Using rMS-RPBEl in VASP, I looked for the biaxial strain in the (11-20) plane at which the mean nearest-neighbour distance of AlN (wurtzite) equals 1.8926 Å to within 0.0010 Å. The settings available to me were limited to -2.4, -1.6, -0.8 and 0 %.

At 0 %, the result is 1.9014 Å.

So far the value was too high. It is well established that stretching a crystal usually moves its atoms apart, so the next setting to try was -0.8 %, and it gave 1.8928 Å. That is close enough to the target of 1.8926 Å, so the search ends after two runs.